The aim is to find the biaxial strain in the (10-10) plane at which Rb2IBrO6 (R3m) has a density of 4.343 g/cm³, within 0.005 g/cm³. The density is calculated with PBEsol in the unnamed plane-wave code. Calculations are available only at 0, +0.5, +1 and +1.5 %.

A first calculation at 0 % gives 4.372 g/cm³. Given that stretching a crystal usually lowers its density and that the present value is too high, the next run uses +1 %. Its result is 4.309 g/cm³.

The last two runs, joined by a straight line, point to about +0.46 %. At +0.5 %, the nearest available setting, the result is 4.340 g/cm³. The target value 4.343 g/cm³ is reached within the tolerance, which ends the search.

The complete sequence of runs described above is given in the following table.

```
strain (%)  density (g/cm³)
0                     4.372
1                     4.309
0.5                   4.340
```